Searching crystals that contain hafnium for a target volume per atom

The search covers 13 crystals that contain hafnium and seeks a volume per atom of 28.21 Å³, within 0.70 Å³, using PBE in the unnamed plane-wave code for one candidate after another. Below, the table shows the mean atomic mass of each candidate, available beforehand.

```
candidate     structure  mean atomic mass (u)
Hf3AlN4          I4/mmm                 77.31
LaHfO             P-6m2                111.13
HfPb2       cubic Laves                197.63
Hf6Al2O15          Cmm2                 59.34
HfB               P-3m1                 94.65
HfWS4            P6/mmm                 81.76
HfC3           P6_3/mmc                 53.63
Hf2Mo              R-3m                150.98
Na3ZrHf           Pm-3m                 67.74
HfNb3F            Pm-3m                 95.24
Hf3NbO2           P-3m1                110.06
NaHf3NbBi3         P6mm                159.79
HfF5             P6/mmm                 45.58
```

In earlier results for crystals that contain hafnium, the volume per atom is mostly larger when the mean atomic mass is higher. The candidates are chosen with this in mind.

The search starts with Hf2Mo, whose volume per atom comes out at 20.46 Å³. Since the value lies below the target, the search picks HfPb2, whose mean atomic mass of 197.63 u is higher. It gives 28.66 Å³. The crystal therefore fits the target, which ends the search.